**Picking a crystal from films with (110) faces by its electron affinity**

Which of 12 films with (110) faces had an electron affinity of 3.15 eV, within 0.08 eV? To find out, we calculated the electron affinity of one candidate at a time, using HSE06 in VASP 6.6.1. All structures had been relaxed with PBE before we ran the calculations described here.

We began by looking up the band gap of each candidate, which earlier calculations had already provided. These values are collected here.

| candidate | crystal structure | film | band gap (eV) |
|---|---|---|---|
| NaBr(110) | rock salt | 4.3 Å | 5.0 |
| HgTe(110) | zinc blende | 4.7 Å | 1.9 |
| GaN(110) | zinc blende | 6.4 Å | 2.7 |
| Na2HgO2(110) | – | 7 Å, Hg at the surface | 3.4 |
| ZnSe(110) | zinc blende | 6.1 Å | 2.9 |
| BeS(110) | zinc blende | 5.2 Å | 3.3 |
| ZnGeP2(110) | I-42d | 7.8 Å | 1.4 |
| In2SbAs(110) | – | 9 Å, As at the surface | 1.1 |
| CdTe(110) | zinc blende | 4.7 Å | 2.7 |
| AgCl(110) | rock salt | 11.9 Å | 2.6 |
| SiC(110) | zinc blende | 4.6 Å, H-capped | 3.8 |
| BeSiN2(110) | I-42d | 8.6 Å | 4.0 |

Our choice was guided by earlier results for films with (110) faces. In those, a larger band gap had mostly come with a smaller electron affinity.

We started with HgTe(110). Its electron affinity was 3.61 eV. We were above the target. Following the rule of thumb, we tried AgCl(110), whose band gap of 2.6 eV is larger. The result was 4.18 eV. Against the rule of thumb, AgCl(110) took us further from the target. This showed that the band gap alone did not decide the result, and the search went on. We were above the target. Following the rule of thumb, we tried BeSiN2(110), whose band gap of 4.0 eV is larger. The result was 3.09 eV. This was the crystal we had been looking for, so the search stopped here.